**The lattice parameter c of NaLaHf2O6 (P4/mmm) as a function of pressure**

For NaLaHf2O6 (P4/mmm) I wanted the pressure at which the lattice parameter c reaches 8.2607 Å, within 0.0060 Å. I searched for it with PBE calculations in Quantum ESPRESSO. The available settings are 0, 3, 6 and 9 GPa. No runs are possible between or beyond these values.

I began with a run at 0 GPa and got 8.2972 Å.

The value so far is too high. Since pressure usually shortens the lattice parameters, I moved to 3 GPa, which gave 8.2571 Å. Since this lies within the tolerance, no further runs were needed. The search took two runs in total.